## Al5Ga2As7 (C2): finding the biaxial strain in the (100) plane that gives a target volume per atom

To find the biaxial strain in the (100) plane at which Al5Ga2As7 (C2) has a volume per atom of 22.835 Å³, within 0.080 Å³, a series of PET-OMat-S+D3(BJ) calculations was run in UPET. Runs can be performed at -3, -1.5, 0, +1.5 and +3 %, and at no settings in between.

The first run, at -1.5 %, gives 22.446 Å³. At this point the result is too low. It is known that stretching a crystal usually gives it more volume. This points the search toward +1.5 %, where the value is 23.204 Å³.

A linear estimate from the last two results places the target near 0.0 %, so the next run is at 0 %, the closest available setting. It yields 22.823 Å³. The result lies within the tolerance, and the search is complete after three runs.